Among 14 crystals of space group Amm2, the aim is to find one with a volume per atom of 25.24 Å³, within 0.80 Å³, calculating one candidate at a time with PET-OMAD-S in UPET 0.3.1. The mean atomic mass is already known for every candidate and is listed below.

| candidate | mean atomic mass (u) |
|---|---|
| ScNbPb2O6 | 65 |
| Sr3ZrHfTiO9 | 48 |
| Ba2Ge5Sn | 95 |
| La2CdPb | 149 |
| Sn6SeS5 | 79 |
| ZrHfTi2N2 | 66 |
| TaNb4VN6 | 57 |
| Si2Sn3C3 | 56 |
| Ba5NaCaLiN2 | 78 |
| TiTaSi4 | 57 |
| BaTi2PbO6 | 54 |
| Ga4SbP3 | 62 |
| BaZr3Pb2O9 | 65 |
| BaTiO3 | 47 |

As earlier results for crystals of space group Amm2 show, those with a higher mean atomic mass tend to have a larger volume per atom, which serves as a guide in choosing candidates.

First, BaTi2PbO6 is calculated, giving a volume per atom of 12.57 Å³. Next comes Ba2Ge5Sn, chosen for its higher mean atomic mass of 95 u because the last result was too low, and it yields 25.73 Å³. Here the tolerance is met, and this crystal is the one that was looked for.